For SbAsI3Cl3 (single layer), the share of Cl replaced by Br giving a mean nearest-neighbour distance of 2.58 Å, with a tolerance of 0.01 Å, was searched for. The calculations were carried out at the SevenNet-l3i5 level using SevenNet. The accessible settings are restricted to 0, 33.3, 50, 83.3 and 100 %, and no runs are possible at any other value.

Initially, 0 % was used, and 2.53 Å was obtained. A value below the target was obtained in the first run, which used a setting at one end of the range. The search is therefore continued on the one remaining side, with 50 %. The result is 2.58 Å. The tolerance is met, and the search is concluded with two runs in total.